Search for the isotropic strain that gives C (diamond) the wanted band gap

The aim is to find the isotropic strain at which C (diamond) has a band gap of 4.14 eV (within 0.03 eV), using PBE calculations carried out with the unnamed code. At -5.36, -1.7, 0 and +3.17 %, and at no other setting, runs could be performed.

A value of 4.25 eV is obtained in the first run, at -1.7 %. This is above the target, and since a single run does not show which direction to take, a second run follows at 0 %, giving 4.13 eV. This meets the target: at 0 % the value is 4.13 eV, after two runs in total.